Runs with HSE06 in the unnamed plane-wave code were made to find the share of Ta replaced by Cr at which Ta2O5 (Pmmn) had a gap between filled and empty levels of 2.35 eV, within 0.02 eV. Runs were possible only at the following settings: 0, 6.25, 12.5 and 25 %.

At 0 %, the first run gave 3.90 eV.

A value that was too high came from the first run, which had used the setting at the end of the range. The search therefore continued with 6.25 % on the only side left, and this run gave 2.36 eV. The result lay close enough to the target of 2.35 eV, so the search stopped here.